Selecting among films with (11-20) faces by surface energy

The runs below search 14 films with (11-20) faces for one with a surface energy of 0.91 J/m², within 0.10 J/m². Candidates are taken in turn, and each is calculated with PET-MAD-S 1.6 in UPET 0.3.1.

Values of the mean nearest-neighbour distance for all candidates, taken from earlier calculations, appear in the following table.

\begin{tabular}{lrrr}
\hline
candidate & crystal structure & film & mean nearest-neighbour distance (Å) \\
\hline
NaTlF2(11-20) & R-3m & 5.2 Å & 2.353 \\
Al3CuAg(11-20) & P3m1 & 4.2 Å & 2.560 \\
AlGa2In2Sb5(11-20) & R3m & 9.0 Å & 2.698 \\
Pb2TeS(11-20) & R-3m & 6.5 Å & 2.876 \\
HfWN2(11-20) & P-6m2 & 8.8 Å & 2.119 \\
In2CS(11-20) & R3m & 5.7 Å & 2.235 \\
NbW2CN2(11-20) & P-6m2 & 4.3 Å & 2.088 \\
Hg2TeSe(11-20) & P3m1 & 9.1 Å & 2.667 \\
Ti2C(11-20) & R-3m & 7.6 Å & 2.057 \\
Bi(11-20) & R-3m & 9.2 Å & 3.034 \\
Ge2Sn3C(11-20) & P3m1 & 8.3 Å & 2.404 \\
VN(11-20) & P6\_3/mmc & 6.9 Å & 1.949 \\
AlAgO2(11-20) & R-3m & 8.7 Å & 1.896 \\
Sr2N(11-20) & R-3m & 9.5 Å & 2.415 \\
\hline
\end{tabular}

The choice of candidates followed a trend seen in earlier results for films with (11-20) faces, where a larger mean nearest-neighbour distance mostly comes with a lower surface energy.

The search starts with VN(11-20), whose surface energy comes out at 3.11 J/m². That result is too high, so the next candidate is a crystal with a larger mean nearest-neighbour distance: Al3CuAg(11-20), whose mean nearest-neighbour distance is 2.560 Å. It gives 0.98 J/m². With this the search ended, since this crystal meets the target of 0.91 J/m², after two runs in total.